The aim was to find the biaxial strain in the (001) plane at which the density of Na6AsPSe8 (P-4) reached 3.51 g/cm³, within 0.01 g/cm³. This was answered with PBE calculations in VASP. No runs were possible between or beyond the listed settings, which were -1.5, -0.75, 0, +0.75 and +1.5 %.

The search began at 0 %, which gave 3.57 g/cm³. The next setting, +0.75 %, was chosen on the side indicated by the fact that stretching a crystal usually lowers its density, as the value so far was too high. It gave 3.54 g/cm³.

A straight line through the last two runs reached the target at about +1.50 %. The nearest setting available, +1.5 %, gave 3.51 g/cm³. With this the target was reached within the tolerance. The search took three runs in total.